## Search for a target transverse speed of sound among crystals that contain arsenic

Which of 13 crystals that contain arsenic has a transverse speed of sound of 4.261 km/s, within 0.050 km/s? The transverse speed of sound is calculated with PBE in the unnamed code, one candidate at a time. The following table lists the mean atomic mass of each candidate, which is already available.

```
candidate          mean atomic mass (u)
Al4SbAs2P (Amm2)                     51
Al3As2P (I-4m2)                      44
AlGaSbAs (Pm)                        73
Ga2In2AsP3 (Cmm2)                    67
Al2In4As5P (P1)                      77
Al4SbAs2P (Pmm2)                     51
Li2TaAsO6 (R3)                       37
AlGaAsN (P222_1)                     46
In3AsP2 (P3m1)                       80
Ga2SbAs (Pmc2_1)                     84
InAsO4 (Cmmm)                        42
Al3As2P (P3m1)                       44
WSiAs (P4/nmm)                       96
```

Among crystals that contain arsenic, a higher mean atomic mass has mostly gone with a lower transverse speed of sound in earlier results, and the search uses this as a guide.

1. The search begins with AlGaAsN. Its transverse speed of sound is 3.182 km/s.
2. Being below the target, this calls for a lower mean atomic mass. Li2TaAsO6, at 37 u, gives 4.266 km/s.

This result lies within the tolerance, so this crystal is the one looked for.